Among 8 crystals of space group Amm2, one was sought whose net spin moment per atom came to 0.204 μB, to within 0.040 μB. The candidates were calculated one by one with LDA, using FLEUR. The calculations started from structures that had already been relaxed with PBEsol. Previous calculations supplied the density of states near the Fermi level of all candidates, which are set out in the following table.

| candidate | DOS within 0.2 eV of the Fermi level (states/eV per atom) |
|---|---|
| MnFePd3Pt3 | 0.8 |
| FeCoB2 | 0.7 |
| Ti3Mn3InAs | 1.0 |
| MnFeCo3Pd3 | 1.1 |
| Ti3Mn3InBi | 0.9 |
| FeNiB2 | 0.5 |
| MnFeNi3Pd3 | 0.7 |
| FePtB2 | 0.6 |

In choosing among the candidates, use was made of earlier results for crystals of space group Amm2: those with a higher density of states near the Fermi level had mostly shown a larger net spin moment per atom.

Starting with Ti3Mn3InBi, the calculation gave 0.427 μB.

This was too high, so a crystal with a lower density of states near the Fermi level was taken next: MnFePd3Pt3, whose density of states near the Fermi level was 0.8 states/eV per atom. It gave 1.058 μB.

For MnFePd3Pt3, the value moved away from the target rather than toward it. This showed that the density of states near the Fermi level did not decide everything, and the search was continued. Since the result was too high, the search moved to FeNiB2, a crystal with a lower density of states near the Fermi level of 0.5 states/eV per atom. Its value was 0.173 μB.

This crystal matched the target, and the search was complete after three runs.